At which share of Ga replaced by In does the lattice parameter a of AlGaAsP (R3m) reach 6.8143 Å, within 0.0100 Å? We answer this with calculations using PBEsol in ABINIT 10.8.3. The available settings are 0, 33.3, 66.7 and 100 %. Values between them cannot be run.

At 66.7 %, the first run gives 6.9906 Å. The result is too high, and one point does not give a direction. A second run at 100 % gives 7.0820 Å. A straight line through the last two runs reaches the target at about 2 %. The nearest available setting is 0 %, and it gives 6.8110 Å. The value is close enough to the target of 6.8143 Å, so no further run is needed.